This search targets an effective hole mass of 1.46 mₑ (within 0.04 mₑ) for NbReS4 (single layer), varying the biaxial strain in its plane. All runs use PBE in VASP. Runs can be performed at 0, +0.8, +1.6 and +2.4 %, but not at any intermediate setting.

The first calculation, at +0.8 %, yields 1.91 mₑ. That is above the target. A second run, at 0 %, gives 2.33 mₑ and shows the direction. Fitting a straight line to the last two runs gives about +1.66 %. Running at +1.6 %, the nearest setting, yields 1.64 mₑ.

Not far enough yet. Continuing to +2.4 % gives 1.45 mₑ. This lies within the tolerance, which completes the search. By interpolation, the setting for exactly 1.46 mₑ is close to +2.358 %.